Searching films with (010) faces for a target ionisation energy

For 12 films with (010) faces, the question is which one has an ionisation energy of 6.407 eV, give or take 0.100 eV. The ionisation energy of each candidate is calculated in turn with PBEsol in CP2K 2026.2. For the crystal structures, a prior relaxation with r2SCAN was used. Listed below is the band gap of the candidates, as found in earlier calculations.

```
candidate           crystal structure    film  band gap (eV)
ZnCd2Hg3Te3S3(010)                 Cm   6.5 Å          0.960
Ga4CdBi4S(010)                    R3m   6.6 Å          0.150
AlGa2InP4(010)                     Cm   3.9 Å          1.953
AlGa2In2P5(010)                    Cm   7.9 Å          1.279
Al2In3As3P2(010)                   Cm   4.1 Å          1.816
MgZn2O3(010)                     Imm2  19.4 Å          1.400
KSeCN(010)                       Pbcm  10.0 Å          3.564
Sr3P4(010)                       Fdd2  12.9 Å          0.909
KClO3(010)                     P2_1/m   8.4 Å          5.073
CuAgS(010)                       Pnma   7.9 Å          1.552
CsO(010)                         Immm   9.5 Å          0.781
LiBO2(010)                     P2_1/c   8.7 Å          5.330
```

The choice of candidates follows a pattern seen in earlier results for films with (010) faces: a larger band gap mostly comes with a higher ionisation energy.

Starting with Sr3P4(010), the calculation gives 3.312 eV. The result falls short of the target. Moving to a larger band gap, the next candidate is LiBO2(010) (5.330 eV), which gives 6.444 eV. The search ends here, since this crystal meets the target of 6.407 eV.